Among 14 crystals of three elements, the one sought has a formation energy of −1.87 eV/atom, allowing 0.06 eV/atom. Its formation energy is obtained candidate by candidate with PBEsol in Quantum ESPRESSO.

Below, the candidates appear with their mean atomic mass, which is known in advance.

| candidate | structure | mean atomic mass (u) |
|---|---|---|
| AlGaSe3 | Cm | 66.7 |
| SiCO4 | P2_1 | 17.3 |
| BaTeO4 | F-43m | 54.8 |
| RuPbO3 | I4/mcm | 71.3 |
| Ag6AsP | P4/mmm | 94.1 |
| SnSiO4 | P2 | 35.1 |
| CaZn3O4 | P-43m | 37.5 |
| K3SbBr6 | Fm-3m | 71.8 |
| V3InN4 | Pm-3m | 40.5 |
| TaAgN2 | R-3m | 79.2 |
| Pb4TeS3 | Cm | 131.6 |
| ScBN2 | Amm2 | 20.9 |
| Cd3Hg2Se5 | I-4m2 | 113.3 |
| TaWN2 | P4/mmm | 98.2 |

Within crystals of three elements, earlier results link a higher mean atomic mass to a higher formation energy in most cases, which guides the choice of candidates. A first calculation, for AlGaSe3, yields −0.61 eV/atom. With the result too high, SiCO4 is chosen for its lower mean atomic mass of 17.3 u. It returns −1.87 eV/atom. That value meets the target of −1.87 eV/atom, so this crystal is the one looked for.